## Tuning the density of Li2AuBi (F-43m) by pressure

For Li2AuBi (F-43m), the pressure is sought at which the density equals 9.67 g/cm³ to within 0.05 g/cm³. The runs use PBEsol in VASP. Calculations can be done at 0, 2.5, 5 and 7.5 GPa and at no other setting.

Starting at 0 GPa, the result is 9.32 g/cm³. It is known that pressure raises the density. With the current value too low, the search continues at 5 GPa, which yields 10.04 g/cm³. A straight line through the last two runs reaches the target at about 2.4 GPa. The nearest setting available is 2.5 GPa, which gives 9.70 g/cm³. The result lies close enough to 9.67 g/cm³, so the search stops after three runs.